Which of 14 crystals of space group P4/mmm has a shear modulus of 66.75 GPa, within 6.00 GPa? I worked through them one at a time with PBEsol calculations in VASP. Here is the mean nearest-neighbour distance for each candidate, taken from earlier calculations:

```
candidate	mean nearest-neighbour distance (Å)
MgInHC	2.20
SrCaTi2O6	2.09
ZnNiAu2	2.71
SrCrO2	2.11
CsKCl2	3.32
Cd4Te3Se	2.89
Al2RhIr	2.58
Sc2BiSb	2.94
CaPb	3.38
Sr2ZrSnO6	2.21
TaRhRu2	2.71
Rb4KNaAu2O2	2.77
AlCuRh2	2.55
ScHfN2	2.23
```

For crystals of space group P4/mmm, earlier results show that those with a larger mean nearest-neighbour distance mostly have a lower shear modulus, so I used that to guide the choice. For MgInHC, my first candidate, the shear modulus is 51.96 GPa. To bring the value up, SrCaTi2O6 is chosen for its smaller mean nearest-neighbour distance (2.09 Å). Result: 112.23 GPa. This is too high, so a crystal with a larger mean nearest-neighbour distance is next: SrCrO2, with 2.11 Å. It gives 66.70 GPa. That matches 66.75 GPa, so this is the crystal I was after, found in three runs.